### Finding a crystal of the desired density among crystals that contain beryllium

The question was which of 10 crystals that contain beryllium had a density of 1.558 g/cm³, within 0.100 g/cm³. The density was calculated with PBE in VASP, one candidate at a time.

The mean atomic mass of each candidate was already known and is listed in the following table.

```json
[
  {"candidate": "Zn3BeSe4 (Pmm2)", "mean atomic mass (u)": 65.1},
  {"candidate": "Be2Se3 (Amm2)", "mean atomic mass (u)": 51.0},
  {"candidate": "Be2CdO3 (Cmc2_1)", "mean atomic mass (u)": 29.7},
  {"candidate": "ZnBe3Se4 (I-43m)", "mean atomic mass (u)": 51.0},
  {"candidate": "Be3Te2O (P4mm)", "mean atomic mass (u)": 49.7},
  {"candidate": "BeC2 (I4/mmm)", "mean atomic mass (u)": 11.0},
  {"candidate": "Be4S (R-3m)", "mean atomic mass (u)": 13.6},
  {"candidate": "Be2As (R-3m)", "mean atomic mass (u)": 31.0},
  {"candidate": "Be6S (P6/mmm)", "mean atomic mass (u)": 12.3},
  {"candidate": "Be2S (P4/mmm)", "mean atomic mass (u)": 16.7}
]
```

For crystals that contain beryllium, earlier work had found that the density tended to be higher when the mean atomic mass was higher. This served as a guide in choosing candidates.

For Be2As, the first candidate, the density was 3.877 g/cm³.

The value lay above the target. The next candidate therefore had a lower mean atomic mass: BeC2, with 11.0 u, which gave 1.572 g/cm³.

This crystal was therefore the one sought, and the search ended after two runs.